Matching a required band gap within a set of crystals that contain indium

Let us find, among 10 crystals that contain indium, one whose band gap is 3.95 eV within 0.09 eV. We calculate the candidates one by one with G0W0@PBE in VASP. Before these calculations, the crystal structures had been relaxed with PBE.

To guide the choice, we use the mean atomic mass, which is known for all candidates:

| candidate | structure | mean atomic mass (u) |
|---|---|---|
| Al3InN4 | Cmmm | 31.47 |
| GaInTl2Se4 | I-42m | 113.65 |
| Al2GaInAsP3 | Pmm2 | 50.79 |
| Ga3InP4 | P3m1 | 55.99 |
| Sc2GaInO6 | P-6m2 | 37.04 |
| In2Ge2O7 | C2/m | 44.26 |
| AlGaInB3P3N3 | P3 | 31.57 |
| GaIn3O6 | R3 | 51.02 |
| GaInO3 | P6_3/mmc | 46.51 |
| AlGaIn2O6 | R3 | 42.23 |

To choose the next candidate, we use a trend from earlier results for crystals that contain indium: where the mean atomic mass is higher, the band gap is mostly smaller. We start with Sc2GaInO6, which gives 3.52 eV. Being below the target, the result points to a lower mean atomic mass. For Al3InN4 (mean atomic mass 31.47 u), the calculation gave 3.95 eV. So this crystal is the one we were looking for.